# Finding the biaxial strain in the (001) plane that gives TiCo (CsCl type) a wanted density

The aim is to find the biaxial strain in the (001) plane at which TiCo (CsCl type) has a density of 7.29 g/cm³, to within 0.02 g/cm³. Runs are made with MEAM in LAMMPS. The calculations are limited to -3, -1.5, 0, +1.5 and +3 %, and no other settings are possible.

We start at -1.5 % and obtain 7.23 g/cm³. Current value: too low. Because stretching a crystal usually lowers its density, the search moves toward -3 %. Result: 7.30 g/cm³.

With this, the target 7.29 g/cm³ is met within the tolerance. The search is complete. Exactly 7.29 g/cm³ would correspond to about -2.79 %, interpolated between the runs.